Using LDA in VASP 6.6.1, the maximum zone-centre phonon frequency without LO shift of 11 crystals that contain aluminium is calculated one at a time until one comes to 719 cm⁻¹, within 20 cm⁻¹. The mean atomic mass of each candidate is already known and is listed below.

| candidate | mean atomic mass (u) |
|---|---|
| Al3Rh (Cu3Au type) | 45.96 |
| AlGaPN (P3m1) | 35.42 |
| AlGaSbP (P3m1) | 62.36 |
| AlRh (CsCl type) | 64.95 |
| HfAl3 (Cu3Au type) | 64.86 |
| TaAlO4 (Cmmm) | 45.32 |
| AlSb (wurtzite) | 74.37 |
| NaAlO2 (R-3m) | 20.49 |
| Sc2AlGaO6 (Cm) | 28.26 |
| GaAlN2 (Pmc2_1) | 31.18 |
| Al2PtIr (Heusler) | 110.32 |

The choice was guided by earlier results for crystals that contain aluminium, where those with a higher mean atomic mass mostly had a lower maximum zone-centre phonon frequency without LO shift.

The first calculation, for AlGaSbP, gave 385 cm⁻¹.

Since the result is below the target, I moved to a lower mean atomic mass and took Sc2AlGaO6 (28.26 u), which gave 833 cm⁻¹.

A straight line through the last two results puts the target at a mean atomic mass of about 36.94 u. Of the candidates left, AlGaPN comes nearest, at 35.42 u, and it gave 712 cm⁻¹.

Since that is close enough to 719 cm⁻¹, this crystal is the one the search was meant to find, and the search ends after three runs.